The question is at which pressure the change in volume per atom of Li2S (antifluorite) reaches −16.179 %, within 0.800 %. We answer it with WC calculations in SIESTA 5.4.2. Any run has to use one of 5, 10, 15 and 20 GPa. Settings in between are not available.

At 15 GPa the result is −20.962 %.
This is below the target, and one run is not enough to know which way to move. At 5 GPa the result is −9.639 %.
A linear estimate through the last two runs points to about 10.8 GPa. We run the nearest setting, 10 GPa, and obtain −16.088 %.
That is within the tolerance, so the search stops here.